## Screening selenium vacancies in crystals that contain sulfur for a chosen value of defect formation energy

Using PBEsol in GPAW, we calculate the defect formation energy of 13 selenium vacancies in crystals that contain sulfur one at a time until one reaches 3.2 eV, within 0.1 eV.

From earlier calculations, the outward shift of the neighbours of each candidate is already known, and the values are listed below.

\begin{tabular}{lrrr}
\hline
candidate & crystal structure & defect & mean outward shift of neighbours (Å) \\
\hline
Al2SeS & – & Se vacancy, sheet, cell of 35 atoms & -0.282 \\
Mg4TeSeS2 & Cmmm & Se vacancy, cell of 31 atoms & -0.128 \\
Ga2SeS & – & Se vacancy, sheet, cell of 31 atoms & -0.276 \\
Ge2Se3S & – & Se vacancy (site 1 of 3), sheet, cell of 35 atoms & 0.281 \\
ZrSnSe2S2 & Cc & Se vacancy (next to 2 Sn and 1 Zr), cell of 23 atoms & 0.155 \\
Zn2SeS & R3m & Se vacancy, cell of 27 atoms & -0.315 \\
Sn4Se3S5 & Cm & Se vacancy (site 2 of 3), cell of 23 atoms & 0.049 \\
TiSeS & – & Se vacancy, sheet, cell of 35 atoms & 0.331 \\
GaInSeS & – & Se vacancy, sheet, cell of 35 atoms & -0.282 \\
SnPb3TeSe2S & Pmmm & Se vacancy, cell of 31 atoms & -0.074 \\
Cd2SeS & P3m1 & Se vacancy, cell of 35 atoms & -0.288 \\
InCuSeS & Pmm2 & Se vacancy, cell of 31 atoms & 0.025 \\
Cd3Se2S & P3m1 & Se vacancy (site 1 of 4), cell of 35 atoms & -0.522 \\
\hline
\end{tabular}

Since earlier results for selenium vacancies in crystals that contain sulfur show that a larger outward shift of the neighbours mostly comes with a lower defect formation energy, we choose the next candidate with this in mind. Beginning with the Se vacancy in Ga2SeS, we find a defect formation energy of 2.7 eV. The value is too low. A smaller outward shift of the neighbours should help, so we take the Se vacancy in Zn2SeS, whose outward shift of the neighbours is −0.315 Å, and obtain 3.1 eV. This crystal satisfies the target of 3.2 eV, which ends the search.